**The density of TaNbC2 (P-6) as a function of biaxial strain in the (0001) plane**

The question taken up next concerns TaNbC2 (P-6): which biaxial strain in the (0001) plane gives it a density of 10.16 g/cm³, to within 0.03 g/cm³? It is settled by calculations with LDA in VASP. Calculations are available at -1.5, 0, +1.5 and +3 % and at no other settings.

We begin at 0 %, where the calculation yields 10.50 g/cm³.
With the current result too high, the next step follows from the fact that stretching a crystal usually lowers its density. That step is +1.5 %, and its value is 10.33 g/cm³.
Fitting a straight line to the last two runs gives an estimate of about +3.0 % for the target. With +3 % as the nearest available setting, the result is 10.15 g/cm³.
That is close enough to the target of 10.16 g/cm³, so no further run is needed.